Using PBEsol in VASP 6.6.1, we look for the strain along [110] under uniaxial stress that brings the volume per atom of Ti3NbCo8 (P-4m2) to 11.897 Å³, within 0.009 Å³. The set of allowed settings is limited to -2, -1, 0, +1 and +2 %.

The first run, at 0 %, gives 11.803 Å³. To correct a value that is too low, we use the fact that stretching a crystal usually gives it more volume. This leads to +1 %, and the run gives 11.848 Å³.

If we draw a straight line through the last two results, it meets the target at roughly +2.1 %. We use the closest setting, +2 %, and obtain 11.894 Å³. That is close enough to 11.897 Å³, and no further runs are needed.